Which of 8 crystals of three elements has a band gap of 2.7 eV, within 0.2 eV? I calculate the band gap candidate by candidate with PBE0 in VASP 6.6.1. Before these calculations, I had relaxed the crystal structures with PBEsol. The table lists the known mean atomic mass of each candidate.

\begin{tabular}{lrr}
\hline
candidate & structure & mean atomic mass (u) \\
\hline
TiSiO4 & I4\_1md & 23 \\
AgBiSe2 & R-3m & 119 \\
Ge3Sn3N8 & R3 & 49 \\
Hf3SiO8 & Cmmm & 58 \\
Li2BrCl & P4/mmm & 32 \\
CuAgO & Cmcm & 62 \\
NdPO4 & P6\_222 & 40 \\
Mg4GeSn & P4/mmm & 48 \\
\hline
\end{tabular}

Guide for the search: among crystals of three elements, earlier results show that a higher mean atomic mass mostly comes with a smaller band gap.

For the first candidate, Hf3SiO8, the result is 5.2 eV. With the result above the target, I go to a higher mean atomic mass and calculate CuAgO (62 u). It gives 2.7 eV. The result is close enough to 2.7 eV, so this crystal is my answer.